# Search over share of P replaced by As for a set density in GaAlP2 (P-4m2)

This search looks for the share of P replaced by As giving GaAlP2 (P-4m2) a density of 3.43 g/cm³, with a tolerance of 0.07 g/cm³. Each run is a PET-MAD-S 1.6 calculation in UPET. Only 0, 25, 50, 75 and 100 % are on offer as run settings.

First run at 0 %: 3.23 g/cm³. As the opening run used the end-most setting and the result was too low, the search can only go one way from here. 50 % gave 3.89 g/cm³. The last two runs, joined by a straight line, point to roughly 15 %. Running at 25 %, the nearest available, gives 3.57 g/cm³. Closing this one unmatched. 25 % is the closest result (3.57 g/cm³), but like its neighbour it sits outside the tolerance. Since 3.43 g/cm³ lies between the results for 0 % and 25 %, a straight-line estimate puts it at about 15 %.